Selection from films with (10-10) faces for a given work function

9 films with (10-10) faces are candidates. Target work function: 4.3 eV, within 0.1 eV. Each is calculated in turn with PBEsol in SIESTA. Earlier calculations give the mean nearest-neighbour distance of each candidate:

| candidate | crystal structure | film | mean nearest-neighbour distance (Å) |
|---|---|---|---|
| K2Sn2BiAs(10-10) | – | 7 Å, Bi at the surface | 2.95 |
| HfN(10-10) | NiAs type | 8.2 Å | 2.20 |
| Ge3Sn3F2(10-10) | – | 11 Å, H-capped, F at the surface | 2.23 |
| Li2ZnAu2Sn(10-10) | – | 8 Å, Zn at the surface | 2.74 |
| NiCu(10-10) | R-3m | 5.7 Å | 2.40 |
| Sc(10-10) | hcp | 5.7 Å | 3.03 |
| Zn(10-10) | – | 11 Å, Zn at the surface | 2.59 |
| Re(10-10) | P6_3/mmc | 9.6 Å | 2.66 |
| GeSn(10-10) | NiAs type | 10.0 Å | 2.82 |

Earlier results for films with (10-10) faces show that those with a larger mean nearest-neighbour distance mostly have a smaller work function. This guides the choice. Sc(10-10) first: 2.5 eV. That is too low, so the next candidate has a smaller mean nearest-neighbour distance: Zn(10-10), with 2.59 Å. It gives 4.3 eV. It is within tolerance, so this is the crystal sought.